### Finding the strain along [0001] under uniaxial stress that gives ZrSi3O8 (P3) a chosen volume per atom

This section determines the strain along [0001] under uniaxial stress that brings the volume per atom of ZrSi3O8 (P3) to 19.036 Å³ within 0.010 Å³. The calculations use rigid-ion Morse in LAMMPS. Our calculations admit no settings other than -0.8, 0, +0.8 and +1.6 %.

We begin at 0 % and obtain 18.911 Å³. The value so far is too low. Since stretching a crystal usually gives it more volume, the next run moves to +0.8 %, which gives 18.977 Å³. A straight line through the last two runs reaches the target at about +1.52 %. The nearest available setting is +1.6 %, and it gives 19.043 Å³. The value falls within the tolerance, which concludes the search.